This section reports on a search among 9 crystals of two elements for one with a minimum direct gap of 3.799 eV, with a tolerance of 0.200 eV. Each candidate is calculated in turn with PBE0@PBE in GPAW 26.7.0. The structures used here were relaxed beforehand with PBE. The known values of mean atomic mass for the candidates are collected in the table below.

```
candidate,mean atomic mass (u)
YF3 (Pnma),36
NaF (rock salt),21
MgTe (wurtzite),76
MgTe (zinc blende),76
Ga2O3 (C2/m),37
K3P (P6_3/mmc),37
LiCl (zinc blende),21
Ta2O5 (Pmmn),63
SiO2 (I4_1/amd),20
```

Earlier results for crystals of two elements show that those with a higher mean atomic mass mostly have a smaller minimum direct gap, and this guides the choice of candidates. The first candidate is YF3, whose minimum direct gap comes out as 10.885 eV. As the value is too high, the search moved to a higher mean atomic mass, taking MgTe (wurtzite) (76 u). The outcome was 3.821 eV. This identifies the crystal sought, and no further candidates need to be examined.